The task is to pick out, from 12 crystals that contain oxygen, one that has a maximum instantaneous d-shell moment of 2.06 μB within 0.10 μB. We calculate the maximum instantaneous d-shell moment for a single candidate at a time with PBEsol+DMFT, run in w2dynamics 1.1.5 on the bands of Quantum ESPRESSO 7.5. Before these calculations, the crystal structures had already been relaxed with a different method, PBEsol. The DMFT results are for the paramagnetic state at 600 K.

For each candidate we also know the maximum lasting d-shell moment from previous calculations. These values are collected in the following table.

```
candidate  structure  max. lasting moment of a d shell (μB)
MoO2        P4_2/mnm                                    1.6
BaCu3O4         Cmmm                                    0.4
La2MnNiO6        R-3                                    3.0
Gd2CuO4       I4/mmm                                    0.2
Fe2As2O7        C2/m                                    3.8
SrCuO2        P4/mmm                                    0.2
La2MnZnO6        R-3                                    2.9
Fe2Sb2O7        C2/m                                    3.9
SrCrO2        P4/mmm                                    3.8
VCuO2       P6_3/mmc                                    0.7
SrMoO3        I4/mcm                                    0.5
TiVO4           Cmmm                                    0.9
```

For crystals that contain oxygen, earlier results suggest that a larger maximum lasting d-shell moment usually goes together with a larger maximum instantaneous d-shell moment. This gives us a useful hint about which candidate to try next.

To get started, we calculate VCuO2 and obtain 1.81 μB. This is too low, so we next try a crystal with a larger maximum lasting d-shell moment: TiVO4, whose maximum lasting d-shell moment is 0.9 μB. It gives 1.54 μB. Contrary to the rule, TiVO4 takes us further from the target. Clearly the maximum lasting d-shell moment alone does not decide the outcome, so we carry on. To bring the value up toward the target, we pick a crystal with a larger maximum lasting d-shell moment, namely MoO2 with 1.6 μB. It yields 2.10 μB. MoO2 meets the target with 2.10 μB, so the search ends after three runs.